### Selecting from crystals of four elements by maximum zone-centre phonon frequency without LO shift

Problem: which of 8 crystals of four elements has a maximum zone-centre phonon frequency without LO shift of 291.26 cm⁻¹, within 20.00 cm⁻¹? We calculate the maximum zone-centre phonon frequency without LO shift one candidate at a time, with PBE in the unnamed code. Earlier calculations provide one number per candidate, the volume per atom. The table shows them.

```
candidate,structure,volume per atom (Å³)
CdHg2Te2Se,P3m1,34.4
GaInBiP,R3m,29.7
LiZrNbAg,Pmm2,18.3
Li2TaVO6,R3,10.3
GaCuSeS,Cc,20.8
NaLuSeS,I4_1md,23.1
CaLi2Mn3O8,R-3m,11.6
ScGaAu2S4,P-3m1,22.0
```

Earlier results for crystals of four elements show a trend. Those with a larger volume per atom mostly have a lower maximum zone-centre phonon frequency without LO shift. We use this to guide the choice. The search begins with CdHg2Te2Se, which gives 147.91 cm⁻¹. That value is too low. A smaller volume per atom should help, so we try GaInBiP (29.7 Å³). The result is 303.61 cm⁻¹. This lies within the tolerance. The search therefore stops at this crystal.